The volume per atom of WS2 (R3m) was calculated with tblite at the GFN1-xTB level for several values of the biaxial strain in the (0001) plane, until a value of 16.42 Å³ was reached within 0.04 Å³. No runs are possible at settings other than -2.25, -1.5, -0.75 and 0 %.

A first run at -0.75 % gave 16.75 Å³. The value obtained so far was too high. Since stretching a crystal usually gives it more volume, the search moved to -1.5 %, which gave 16.55 Å³.

A straight line through the last two runs reaches the target at about -1.99 %. The nearest available setting, -2.25 %, gave 16.34 Å³. No setting was found that meets the tolerance. The results for -2.25 % and -1.5 %, two neighbouring settings, lie on either side of 16.42 Å³. With 16.34 Å³, -2.25 % comes closest. Interpolating linearly between the two results gives an estimate of about -1.96 %.